### The band gap as a selection criterion for crystals of space group Pmm2 that contain nitrogen

Target: a band gap of 1.641 eV, within 0.100 eV, among 12 crystals of space group Pmm2 that contain nitrogen. Method: r2SCAN+D3(BJ) in VASP, one candidate per run.

For each candidate, the table lists the formation energy obtained in earlier calculations.

| candidate | formation energy (eV/atom) |
|---|---|
| GaB3PN3 | −0.46 |
| Al4B4SbN7 | −0.48 |
| InB3PN3 | −0.16 |
| AlB3SbN3 | −0.06 |
| AlB3PN3 | −0.67 |
| InBN2 | −0.06 |
| AlBN2 | −1.01 |
| AlB3AsN3 | −0.48 |
| Al4B4AsN7 | −0.69 |
| AlGa2BN4 | −0.44 |
| GaB3AsN3 | −0.28 |
| GaBN2 | −0.57 |

The choice of candidates is guided by a trend seen in earlier results for crystals of space group Pmm2 that contain nitrogen: where the formation energy is higher, the band gap is mostly smaller. Candidate 1 is AlB3SbN3, giving 0.000 eV. The result lies below the target, which points to a lower formation energy. The next candidate is Al4B4SbN7, with −0.48 eV/atom, and it gives 0.000 eV. Because the last result falls short of the target, AlBN2 is taken next for its lower formation energy of −1.01 eV/atom. Its result is 2.926 eV. Assuming a linear relation through the last two results, the target corresponds to a formation energy of about −0.78 eV/atom. The remaining candidate closest to this is Al4B4AsN7, with a formation energy of −0.69 eV/atom, and it yields 1.581 eV. This value satisfies the tolerance, and the search among the crystals stops with this one.